Using HSE06@PBE in GPAW, we search for the strain along [010] under uniaxial stress at which the band gap of TaNbO5 (P2_1/m) equals 4.14 eV within 0.01 eV. All calculations use structures relaxed with PBEsol. Only the settings -3.6, -2.4, -1.2 and 0 % are available for runs.

Starting at 0 % gives 4.01 eV. Since the first run, at an extreme setting, came out too low, settings on only one side are left. Next: -1.2 %, giving 4.07 eV. A straight line through the last two runs reaches the target at about -2.6 %. The nearest available setting, -2.4 %, gives 4.14 eV. That lies within tolerance of the target of 4.14 eV. The search ends after three runs.